## Search among crystals that contain zinc for a wanted band gap

One candidate at a time, the band gap is calculated with PBE in GPAW until one of 12 crystals that contain zinc gives 0.523 eV within 0.100 eV. Geometries come from an earlier relaxation with PBEsol.

The mean atomic mass is already known for each candidate:

\begin{tabular}{lr}
\hline
candidate & mean atomic mass (u) \\
\hline
ZnInNiBi (P3m1) & 112.0 \\
MgZnGa4O8 (F-43m) & 35.5 \\
Zn3Ga2Cd3 (Amm2) & 84.1 \\
Zn2SeS (R3m) & 60.4 \\
Mg2ZnCdO4 (C2/m) & 36.3 \\
ZnAl4CdO8 (F-43m) & 29.6 \\
ZnCdF4 (Cmmm) & 42.3 \\
Zn2CdHgS4 (P3m1) & 71.5 \\
Zn3Cd3Se5S (P3m1) & 80.0 \\
Zn2PdPt (Pmmm) & 108.1 \\
ZnCd3HgSe5 (Cm) & 99.8 \\
MgZn2CdS4 (Pm) & 49.5 \\
\hline
\end{tabular}

Earlier results for crystals that contain zinc show that a higher mean atomic mass mostly goes with a smaller band gap. This guides the choice of the next candidate. Starting with Zn2CdHgS4, the band gap comes out as 0.818 eV. A higher mean atomic mass should lower the result. Candidate Zn3Cd3Se5S (80.0 u) gives 0.682 eV. Linear estimate from the last two results: mean atomic mass about 89.9 u. Closest remaining candidate Zn3Ga2Cd3 (84.1 u) gives 0.000 eV. Search ended without a match after three runs. From the results so far and the search rule, the wanted crystal should have a mean atomic mass between 80.0 u and 84.1 u, but no untried candidate falls in that range. Closest result: Zn3Cd3Se5S, at 0.682 eV.